Which of the crystals of space group P3m1 has the wanted maximum zone-centre phonon frequency without LO shift

Candidates are 15 crystals of space group P3m1. Want maximum zone-centre phonon frequency without LO shift at 335.5 cm⁻¹, within 10.0 cm⁻¹. PBE+D3(BJ) in VASP, one at a time. Known mean atomic mass for each candidate:

```
candidate   mean atomic mass (u)
CdSiS3                     47.34
SnSeS                      76.58
CuBiPCl                    84.74
ZnCdNCl                    56.81
NaLiNbSe2                  56.16
Ga2SiTe                    73.78
YScO3                      36.37
GaIn3TeSe3                 97.34
Pt2TeSe2S                 117.96
ScInSe3                    79.34
TiSnS4                     49.14
AlB3PN3                    16.55
W2Mo2SeS7                  71.91
MgZnAsCl                   50.01
WMoTeS3                    83.93
```

We pick using a trend seen before in crystals of space group P3m1. Those with a higher mean atomic mass mostly have a lower maximum zone-centre phonon frequency without LO shift. The trend is not assumed beyond crystals of space group P3m1.

MgZnAsCl first. Result: 305.9 cm⁻¹. This is below the target, so a crystal with a lower mean atomic mass is next: CdSiS3, with 47.34 u. It gives 477.6 cm⁻¹. Too high. Next comes TiSnS4, whose mean atomic mass is higher at 49.14 u. Its result is 372.4 cm⁻¹. Result: none. Wanted a crystal with a mean atomic mass between 49.14 u and 50.01 u. This follows from the results so far and the rule that guided the search. No remaining candidate has a value there. MgZnAsCl was nearest, at 305.9 cm⁻¹.